Screening films with (010) faces that contain oxygen for a given electron affinity

Which of 10 films with (010) faces that contain oxygen has an electron affinity of 3.273 eV, within 0.100 eV? To answer this, candidates are calculated one after another using HSE06@PBE in GPAW. The crystal structures were relaxed beforehand with PBEsol, a different method from the one used for the values here. The candidates and their band gap, as obtained in earlier calculations, are tabulated below.

```
candidate         crystal structure                    film  band gap (eV)
KClO3(010)                        –   8 Å, O at the surface          6.781
Li3AlGa2O6(010)                C2/m                   4.3 Å          3.704
ZrHfO4(010)                  P2_1/m                   3.4 Å          6.293
Si6P2N4O3(010)                    –   8 Å, P at the surface          2.404
GeSnO4(010)                  P2_1/c                   9.8 Å          2.783
Pb3C3S2O7(010)                    –   8 Å, S at the surface          3.284
Hf2In2O7(010)                  C2/m                   9.0 Å          4.395
TaNbO5(010)                  P2_1/m                   3.8 Å          4.669
Hf3Sn3Se4O8(010)                  –  7 Å, Se at the surface          1.418
CaCdS2O8(010)                  Amm2                  10.4 Å          5.570
```

Previous results show a tendency, within films with (010) faces that contain oxygen, for a larger band gap to go with a smaller electron affinity. This informs the order in which candidates are examined.

A first calculation, for Si6P2N4O3(010), returns 3.540 eV. With the value above the target, a candidate with a larger band gap is needed, and GeSnO4(010) (2.783 eV) gives 6.216 eV. GeSnO4(010) does not follow the expected trend: its result is further from the target. The band gap alone is therefore not a reliable guide, and the search carries on. Since the result is above the target, ZrHfO4(010) is chosen next for its larger band gap of 6.293 eV. Its result is 2.146 eV. Drawing a straight line through the two latest results gives a band gap of about 5.321 eV. CaCdS2O8(010), with 5.570 eV, is the nearest of those remaining and gives 3.339 eV. This is the crystal that was sought, and the search ends here.